### Crystals of four elements: finding a match for a target band gap

Here we have 9 crystals of four elements, and we want the one whose band gap is 3.74 eV, within 0.10 eV. We'll compute band gap candidate by candidate with LDA in GPAW 26.7.0. Before any of this, the crystal structures were relaxed using r2SCAN. The table below gives the mean atomic mass for all candidates, known in advance.

| candidate | mean atomic mass (u) |
|---|---|
| Zn2Cd2SeS3 (P3m1) | 66.34 |
| Ba2YNbO6 (Fm-3m) | 55.25 |
| SrPd2AsP (I4mm) | 81.27 |
| K2SrC2O6 (R-3m) | 25.98 |
| Al7NiPt2Ru4 (P4mm) | 74.43 |
| Mg2GeSnSe6 (R3) | 71.38 |
| Ba2TiNbO6 (P4/mmm) | 51.14 |
| Na6ZnSe3S (P6_3mc) | 42.94 |
| TaNbAl2O8 (P2) | 37.98 |

Looking at earlier results for crystals of four elements, we see that a higher mean atomic mass usually comes with a smaller band gap. That tells us where to look.

We start with Zn2Cd2SeS3, and its band gap comes out at 0.93 eV.

Too low. Next is TaNbAl2O8, whose mean atomic mass is lower at 37.98 u, and it gives 3.25 eV.

A linear estimate from the last two runs points to a mean atomic mass of around 31.99 u. So next is K2SrC2O6, at 25.98 u, and the result is 3.67 eV.

That's within the tolerance of the target, so we have found our crystal.